We look for the pressure that brings the change in volume per atom of MgZnCd2O4 (Cm) to −4.15 %, allowing a deviation of 1.00 %. The runs are PBEsol calculations carried out in VASP. Here the available settings are 5, 10, 15 and 20 GPa, and results exist for no others.

Starting at 15 GPa, the result is −25.18 %. The result falls short of the target, and one run cannot tell us which way to go. A second run at 10 GPa gives −7.48 %. The value moved the right way but not far enough. A run further on, at 5 GPa, gives −4.08 %. This is within the tolerance, so the search ends here after three runs.